Using PBE in CP2K 2026.2, we searched for the biaxial strain in the (001) plane at which the volume per atom of SiGe3 (P-4m2) equalled 22.449 Å³ within 0.090 Å³. Runs could be carried out only at -3, -1.5, 0, +1.5 and +3 %, so the search was restricted to these settings.

Starting at 0 %, we found 22.959 Å³. The result so far was too high. Since stretching a crystal usually gives it more volume, the next run used -3 %, which gave 22.059 Å³.

According to a straight line through the two latest points, the target lay near -1.7 %. A run at -1.5 %, as close to this as possible, gave 22.509 Å³. The result was close enough to 22.449 Å³, within the tolerance, and the search stopped here.